We determine the strain along [001] under uniaxial stress at which the band gap of FeS2 (Pnnm) reaches 0.906 eV within 0.003 eV, using PBE calculations in FLEUR. Runs are available at -0.8, 0, +0.8 and +1.6 % and at no intermediate values.

We start at 0 % and obtain 0.868 eV.

Below target after one run, the search continues at +1.6 %, with a result of 0.912 eV.

The target lies between the results at 0 % and +1.6 %, so +0.8 % is next. It gives 0.905 eV.

Agreement with the target of 0.906 eV is within the tolerance, which concludes the search after three runs.